## Selecting among bismuth-doped crystals by maximum gap near the Fermi level

Among 11 bismuth-doped crystals, the search looks for one with a maximum gap near the Fermi level of 1.3 eV, within 0.1 eV. Each candidate is calculated separately with r2SCAN in the unnamed code.

Earlier calculations provide the distance to the site's neighbours for the candidates as follows.

```
candidate  crystal structure                      defect  mean distance to neighbours (Å)
CdHg4Te5               I-4m2  Bi-doped, cell of 30 atoms                           3.0482
Pb7Se2S5                 P-1  Bi-doped, cell of 28 atoms                           2.9078
ScVO4                 I4_1/a  Bi-doped, cell of 24 atoms                           1.9989
In2O3                   R-3c  Bi-doped, cell of 40 atoms                           2.3336
BeS              zinc blende  Bi-doped, cell of 54 atoms                           2.3900
Si5GeN8                  I-4  Bi-doped, cell of 56 atoms                           2.1643
MgCd4Te4S                 Cm  Bi-doped, cell of 50 atoms                           2.8371
MgGeP2                 I-42d  Bi-doped, cell of 40 atoms                           2.7670
ZnInAsTe                 R3m  Bi-doped, cell of 28 atoms                           2.7126
Mg3ZnO4                 Cmmm  Bi-doped, cell of 48 atoms                           2.3243
Zr2HfTiO8                I-4  Bi-doped, cell of 48 atoms                           2.1658
```

In bismuth-doped crystals, the maximum gap near the Fermi level is mostly smaller when the distance to the site's neighbours is larger, as earlier results show. The search uses this trend to pick candidates.

1. For Bi-doped MgGeP2, the first candidate, the result is 0.6 eV.
2. The result is too low, so the next candidate has a smaller distance to the site's neighbours: Bi-doped In2O3, with 2.3336 Å. It gives 1.3 eV.

The search ends with Bi-doped In2O3, whose result of 1.3 eV meets the target.